## Search over pressure for a target lattice thermal conductivity at 300 K of KLiSe (P4/nmm)

The aim is a lattice thermal conductivity at 300 K of 5.66 W/(m K) for KLiSe (P4/nmm), within 0.20 W/(m K), and the pressure needed for it is determined by calculation (PET-OMat-S+D3(BJ), UPET). Runs are possible at 0, 1.5, 3 and 4.5 GPa and at no other settings.

A first run was made at 0 GPa, giving 4.36 W/(m K). The first run was made at an end of the available range, and the value obtained was too low. Only settings on one side therefore remain, and 3 GPa is used next. A value of 6.89 W/(m K) is obtained. According to a straight line through the last two points, the target lies at about 1.5 GPa. A run at the nearest setting, 1.5 GPa, yielded 5.69 W/(m K). The tolerance is met, so the search is ended here.